The aim of this part of the work was to locate the biaxial strain in the (001) plane for which the in-plane stress of FeNi3 (Cu3Au type) equals 0.8 GPa within a tolerance of 0.2 GPa. The calculations were carried out with CHGNet 0.3.0 in the chgnet package. Since runs are possible only at -2, -1, +1 and +2 %, the answer is restricted to these values.

The search started from -2 %, which gives a value of -2.5 GPa. It is known that more stretching needs more tensile stress. As the current result was too low, this pointed to -1 % as the next setting, and the run there gave -1.2 GPa. The straight line defined by the last two results crosses the target at approximately +0.5 %, so the next run was made at +1 %, the nearest available setting. It yields 0.9 GPa. The result is thus within the tolerance, and the search concluded after three runs in total.